## Target minimum optical phonon frequency of BaAlSiH (P3m1): determination of the biaxial strain in the (10-10) plane

The biaxial strain in the (10-10) plane is sought at which BaAlSiH (P3m1) has a minimum optical phonon frequency of 146.2 cm⁻¹ within 0.7 cm⁻¹. Each run is a PBEsol calculation in GPAW. Runs can be performed at 0, +1, +2 and +3 % and at no other setting.

Starting at +1 % gives 141.1 cm⁻¹.

The result falls short of the target, and one run cannot show the way, so a run at 0 % follows. It yields 146.1 cm⁻¹. The target 146.2 cm⁻¹ is met within the tolerance, which ends the search after two runs.